A crystal with a band gap of 3.49 eV, within 0.10 eV, is sought among 10 crystals that contain oxygen. One candidate at a time is calculated with LDA in GPAW 26.7.0. The mean nearest-neighbour distance of each candidate is known from earlier calculations. The values are listed below.

```json
[
  {"candidate": "SrNbSeO2", "structure": "P4/mmm", "mean nearest-neighbour distance (Å)": 2.2889},
  {"candidate": "HfSnO3", "structure": "R3m", "mean nearest-neighbour distance (Å)": 2.0427},
  {"candidate": "AuO2", "structure": "I4_1/amd", "mean nearest-neighbour distance (Å)": 2.0176},
  {"candidate": "BaTi2PbO6", "structure": "I4mm", "mean nearest-neighbour distance (Å)": 2.0331},
  {"candidate": "HfSiN2O", "structure": "Cc", "mean nearest-neighbour distance (Å)": 1.7199},
  {"candidate": "BaMo2PbO8", "structure": "I-4", "mean nearest-neighbour distance (Å)": 1.8940},
  {"candidate": "Mg2TaAlO6", "structure": "P4/mmm", "mean nearest-neighbour distance (Å)": 1.9661},
  {"candidate": "NaCoO2", "structure": "R-3m", "mean nearest-neighbour distance (Å)": 2.0010},
  {"candidate": "Ba2HfGeO6", "structure": "P4/mmm", "mean nearest-neighbour distance (Å)": 2.1195},
  {"candidate": "CoPdO2", "structure": "R-3m", "mean nearest-neighbour distance (Å)": 1.8941}
]
```

For crystals that contain oxygen, earlier results link the mean nearest-neighbour distance to the band gap. Those with a larger mean nearest-neighbour distance mostly have a smaller band gap. The search makes use of this trend.

Starting with Mg2TaAlO6, the result is 1.79 eV.

Since the value is too low, BaMo2PbO8 is taken next for its smaller mean nearest-neighbour distance of 1.8940 Å. The result is 3.04 eV.

Too low a result calls for a smaller mean nearest-neighbour distance. The candidate HfSiN2O, at 1.7199 Å, gives 3.64 eV.

By the search rule and the results so far, the wanted crystal should have a mean nearest-neighbour distance from 1.7199 Å to 1.8940 Å. Among the untried candidates, none has a mean nearest-neighbour distance in this range. The search therefore ends here. The closest result is 3.64 eV, obtained for HfSiN2O.